Calculations with PBE in VASP 6.6.1 are used to find the biaxial strain in the (0001) plane that brings the in-plane stress of YB2 (P6/mmm) to -8.16 GPa, within 0.80 GPa. Calculations can be done at -2, -1, +1 and +2 % and at no other setting.

Starting at +2 %, the result is 7.28 GPa. It is known that more stretching needs more tensile stress. With the current value too high, the search continues at -1 %, which yields -3.86 GPa. A straight line through the last two runs reaches the target at about -2.2 %. The nearest setting available is -2 %, which gives -7.85 GPa. This agrees with -8.16 GPa to within the tolerance, and the search is complete.